Calculations with PET-MAD-S 1.6 in UPET 0.3.1 determine the formation energy of 10 crystals of space group Pmm2 that contain niobium, one at a time, until one comes to 0.25 eV/atom, within 0.05 eV/atom.

Below is the mean nearest-neighbour distance of each candidate, taken from earlier calculations.

<table>
<tr><th>candidate</th><th>mean nearest-neighbour distance (Å)</th></tr>
<tr><td>HfNb2MoN4</td><td>2.197</td></tr>
<tr><td>TaNbP2</td><td>2.535</td></tr>
<tr><td>HfTaNb2Si4</td><td>2.606</td></tr>
<tr><td>TiNbN2</td><td>2.181</td></tr>
<tr><td>Ti3Nb3Ga2</td><td>2.615</td></tr>
<tr><td>Y2ScNb</td><td>3.146</td></tr>
<tr><td>LuZrNbAl</td><td>3.002</td></tr>
<tr><td>LuTiNbAl</td><td>2.910</td></tr>
<tr><td>LuHfNbAl</td><td>2.994</td></tr>
<tr><td>ZrNbSiGe</td><td>2.663</td></tr>
</table>

The choice among crystals of space group Pmm2 that contain niobium is guided by earlier results. Within crystals of space group Pmm2 that contain niobium, a larger mean nearest-neighbour distance mostly comes with a higher formation energy.

1. A first calculation for TiNbN2 yields −1.59 eV/atom.
2. The target lies above this value, so Y2ScNb, at a larger mean nearest-neighbour distance of 3.146 Å, is calculated next: 0.25 eV/atom.

This crystal meets the target of 0.25 eV/atom, so the search stops here.